The aim is to find the strain along [100] under uniaxial stress at which the mean nearest-neighbour distance of PbCl2 (Pnma) comes to 2.8480 Å, within 0.0005 Å, using PBEsol calculations in GPAW 26.7.0. The accessible settings are limited to -1.6, -0.8, 0, +0.8 and +1.6 %, and no intermediate values can be run.

At 0 %, the first run gives 2.8442 Å. To find the direction, a second run is made at +0.8 %, because the first value is too low. The result is 2.8412 Å. Drawing a straight line through the last two results points to about -1.01 %. At -0.8 %, the nearest setting available, the result is 2.8464 Å. From a linear estimate through the last two runs, the target lies near -1.29 %. The run at -1.6 %, the closest available, gives 2.8489 Å. The search ends without a match. Settings -1.6 % and -0.8 % are neighbours, and their results bracket the target of 2.8480 Å, yet both fall outside the tolerance. Of the two, -1.6 % comes closest at 2.8489 Å. Linear interpolation places the target at about -1.31 %.